The target was a net spin moment per atom of 1.76 μB, within 0.09 μB, and the candidates were 15 crystals that contain germanium. I calculated them one at a time with PBE+U in VASP 6.6.1. The table below lists the volume per atom of each candidate, taken from earlier calculations.

| candidate | structure | volume per atom (Å³) |
|---|---|---|
| CoNiGeO4 | C2/m | 10.6 |
| Gd3CuGeS7 | P6_3 | 21.1 |
| VFeGeO4 | P2_12_12_1 | 12.1 |
| Na2FeGe2O6 | Fdd2 | 14.7 |
| Rb2Ni3GeF12 | R-3m | 15.5 |
| Li6Mn2GeF18 | P321 | 10.9 |
| Eu2Zn6Ge3 | P-62m | 20.1 |
| GdPt2Ge | Pnma | 18.9 |
| Eu3GeO5 | R3m | 17.0 |
| Eu2Ge5N8 | Pmn2_1 | 14.3 |
| RbNiGeO4 | Pna2_1 | 16.9 |
| EuNi2GeSb | P4/nmm | 19.0 |
| Gd3AlFe2Ge2 | Cmcm | 20.6 |
| CdCo2GeO5 | P4/nmm | 12.3 |
| LiMnGe2O6 | C222 | 15.2 |

Among crystals that contain germanium, earlier results showed volume per atom and net spin moment per atom mostly rising together: a larger volume per atom usually meant a larger net spin moment per atom. This guided the choice.

1. The search began with Na2FeGe2O6, for which I got 0.36 μB.
2. The result was below the target, so the next candidate needed a larger volume per atom. I chose Eu2Zn6Ge3 (20.1 Å³), which gave 1.29 μB.
3. That was too low, so I took a crystal with a larger volume per atom next: Gd3CuGeS7, with a volume per atom of 21.1 Å³. It gave 1.75 μB.

With this crystal inside the tolerance, the search was complete after three runs.